Using r2SCAN calculations in GPAW, one crystal at a time, we look among 9 crystals with the rock-salt structure for a transverse speed of sound of 4.65 km/s, within 0.03 km/s. The table below lists, for each candidate, the mean nearest-neighbour distance obtained in earlier calculations.

| candidate | mean nearest-neighbour distance (Å) |
|---|---|
| TaGe | 2.6164 |
| PbS | 2.9837 |
| CsBr | 3.6605 |
| MgS | 2.6019 |
| ZnTe | 2.8620 |
| PbSe | 3.0851 |
| NaI | 3.2338 |
| PbTe | 3.2613 |
| LaTe | 3.2438 |

Earlier results for crystals with the rock-salt structure show that mean nearest-neighbour distance and transverse speed of sound mostly move in opposite directions, so that a larger mean nearest-neighbour distance tends to go with a smaller value of transverse speed of sound. We use this to guide the choice among the candidates. Beginning with NaI, we find 1.66 km/s. Since the result is too low, we choose MgS, whose mean nearest-neighbour distance of 2.6019 Å is smaller. The calculation gives 4.66 km/s. With this result the search ends, since the crystal matches the target of 4.65 km/s.